### Step by step: reaching a chosen minimum direct gap in BaAg2O2 (I4_1/amd) by changing the biaxial strain in the (110) plane

Using PW91 in SIESTA 5.4.2, we calculate the minimum direct gap of BaAg2O2 (I4_1/amd) at several settings of the biaxial strain in the (110) plane, looking for the one that gives 1.67 eV within 0.01 eV. Runs are available at -0.5, 0, +0.5 and +1 % and at no other settings.

Our starting point is -0.5 %, which gives 1.72 eV. The value from the first run, made at the end of the range, is too high. The remaining settings all lie on one side, so +0.5 % comes next. It yields 1.67 eV. This lies within the tolerance, so we are done.